Which pressure gives AsI3 (R-3) the wanted band gap

At which pressure does AsI3 (R-3) have a band gap of 2.10 eV, within 0.01 eV? The calculations below, done with r2SCAN in GPAW 26.7.0, answer this. Structure relaxation was done earlier, with r2SCAN+D3(BJ). The setup allows runs at 0, 0.5, 1 and 1.5 GPa and at no other settings.

The first setting is 0.5 GPa. The result is 2.25 eV. This is above the target, and the direction is not yet known. A second run at 1.5 GPa gives 2.10 eV. The result is within the tolerance. The search is finished after two runs.